# Adjustment of strain along [1-100] under uniaxial stress to set the volume per atom of Al2CuIr (P6_3mc)

This section determines, by SevenNet-0 calculations in SevenNet 0.13.0, the strain along [1-100] under uniaxial stress that brings the volume per atom of Al2CuIr (P6_3mc) to 14.720 Å³ within 0.006 Å³. Only the settings -2.4, -1.2, 0, +1.2 and +2.4 % can be computed.

Run 1: at 0 %, result 14.663 Å³. The current result is too low, and stretching a crystal usually gives it more volume. The search therefore moves to +2.4 %. Result: 14.731 Å³. The runs at 0 % and +2.4 % bracket the target, so +1.2 %, lying between them, is calculated next and gives 14.701 Å³. The target 14.720 Å³ is bracketed by the results for the adjacent settings +1.2 % and +2.4 %, and neither result is within the tolerance. Of the two, +2.4 % comes closer, at 14.731 Å³. Interpolating linearly, the target would be reached near +2.0 %.